## Finding the biaxial strain in the (0001) plane that gives AlGa3O6 (R3) a chosen mean nearest-neighbour distance

At which biaxial strain in the (0001) plane does the mean nearest-neighbour distance of AlGa3O6 (R3) reach 1.921 Å, within 0.001 Å? Calculations with GFN1-xTB in tblite answer this. Runs are possible at -1, 0, +1 and +2 %, and not at any setting in between.

At 0 %, the first run yields 1.931 Å.

It is known that stretching a crystal usually moves its atoms apart. As the value obtained so far is too high, the search moves to -1 %, and the result there is 1.922 Å. This meets the target of 1.921 Å within the tolerance, and no further runs are needed.